## Dependence of the band gap of CsCl (CsCl type) on biaxial strain in the (110) plane

Target: a band gap of 4.98 eV for CsCl (CsCl type), to within 0.01 eV. Variable: biaxial strain in the (110) plane. Calculations: PBE, Quantum ESPRESSO. Calculations are available only at -0.75, 0, +0.75 and +1.5 %.

Starting at 0 %, the value obtained is 5.03 eV. The result lies above the target. To find out which way the value moves, a run at -0.75 % is made, giving 5.05 eV. A straight line through the last two runs reaches the target at about +1.88 %. The nearest available setting is +1.5 %, which gives 4.93 eV. A straight line through the last two results puts the target near +0.56 %. At +0.75 %, the nearest setting available, the value is 4.98 eV. This satisfies the tolerance for the target value 4.98 eV, and the search ends after four runs.